### Finding a crystal with a set effective hole mass among crystals that contain germanium

The task is to find which of 13 crystals that contain germanium has an effective hole mass of 0.69 mₑ, within 0.04 mₑ. The effective hole mass is calculated for one candidate at a time, with LDA in GPAW 26.7.0. A prior relaxation with rev-vdW-DF2 provided the structures for these calculations. Previous calculations provide the band gap of all candidates. The table below lists them.

| candidate | band gap (eV) |
|---|---|
| ZnGe2Sn3O6 (P4mm) | 1.281 |
| ScGeSb3Te7 (P3m1) | 0.403 |
| GeSnO2 (Cmc2_1) | 1.433 |
| Y2Ge2Te5 (P-3m1) | 0.864 |
| ZnGeO2 (C2/m) | 0.827 |
| Ge4TeSe3 (Pm) | 0.429 |
| GeSnPCl (Pmn2_1) | 0.921 |
| GeSnO2 (Pmc2_1) | 0.664 |
| Ge4TeSe3 (P4mm) | 0.348 |
| Ge7SnTe3Se5 (Pm) | 0.341 |
| Ge2SeS (Amm2) | 0.368 |
| ZnGeO2 (Cmc2_1) | 1.245 |
| GeSnO2 (P4mm) | 0.720 |

For crystals that contain germanium, earlier results link band gap and effective hole mass. A higher value of one mostly comes with a higher value of the other. The choice of candidates follows this.

Candidate 1 is GeSnO2 (Cmc2_1), with an effective hole mass of 0.99 mₑ.

The value is above the target. The next candidate should have a smaller band gap. ZnGeO2 (Cmc2_1) has 1.245 eV, and it gives 0.67 mₑ.

The target of 0.69 mₑ is reached within the tolerance. This crystal is the answer, found after two runs.